## Identifying a crystal with a prescribed band gap among crystals that contain germanium

We searched among 11 crystals that contain germanium for one with a band gap of 2.65 eV, within 0.10 eV, calculating the band gap with PBE+D3(BJ) in VASP for one candidate at a time. The crystal structures used in these calculations had been relaxed beforehand with PBE.

The table below gives the known mean atomic mass for every candidate.

```
candidate,structure,mean atomic mass (u)
GeSnO4,Cmmm,42.56
K4GeCS6,P-62m,36.12
GeSnS4,Cmmm,53.26
Ca2CdGe,Fmmm,66.30
SiGeO4,Ima2,27.45
SiGe2C,P3m1,46.34
Zn4Si3GeN8,P1,33.15
GeSn3O8,Immm,46.40
AlGaGeO5,Pc,31.17
Ge2N2O,Cmc2_1,37.85
SiGeN2O,Cm,28.95
```

Earlier results for crystals that contain germanium link a higher mean atomic mass to a smaller band gap in most cases, and this tendency served as a guide in choosing among them.

For the first candidate, K4GeCS6, we obtain a band gap of 1.57 eV. The value falls short of the target, and we therefore selected SiGeO4, whose mean atomic mass of 27.45 u is lower. Its calculation gives 3.89 eV. Going by a linear estimate through the last two results, the target lies at a mean atomic mass near 32.08 u. Among the remaining crystals, AlGaGeO5 is closest with 31.17 u, and it gives 2.88 eV. A straight line through the last two results puts the target at a mean atomic mass of about 32.02 u. Of those left, Zn4Si3GeN8 comes nearest (33.15 u), and it gives 2.61 eV. With agreement within the tolerance, this crystal is the one sought, found after four runs.